# Computational screening of crystals of space group P-6m2 by density

The aim is a density of 5.280 g/cm³ (within 0.200 g/cm³) among 11 crystals of space group P-6m2. LDA calculations in SIESTA 5.4.2 treat one candidate at a time.

The table below lists the known mean atomic mass of every candidate.

```
candidate  mean atomic mass (u)
ZrMoSe4                    83.8
Ta2MoN3                    83.3
Zr3Hf                     113.0
GaBSbN                     54.1
Cu3SeS2                    55.6
WMoTe4                    131.7
Mo2Te2SeS                  93.0
ZrTiWC                     83.7
Ga4PN3                     44.0
Mg2Bi                      85.9
CaMg14Ta                   35.1
```

For crystals of space group P-6m2, earlier results show that a higher mean atomic mass mostly goes with a higher density. This trend guides the choice of the next candidate. We begin with ZrMoSe4, obtaining 6.414 g/cm³. A lower mean atomic mass is needed, and ZrTiWC (83.7 u) is calculated next, returning 9.745 g/cm³. This departure for ZrTiWC shows that mean atomic mass does not fully determine the outcome. We continue with the remaining candidates. Since the value is too high, Ga4PN3 is tried next, having a lower mean atomic mass of 44.0 u. It yields 4.363 g/cm³. From a straight line through the two latest points, the target lies near a mean atomic mass of 50.8 u. We calculate GaBSbN, at 54.1 u, and obtain 4.756 g/cm³. Since the value is too low, Cu3SeS2 is tried next, having a higher mean atomic mass of 55.6 u. It yields 5.411 g/cm³. This crystal is the one sought, and the search ends after five runs.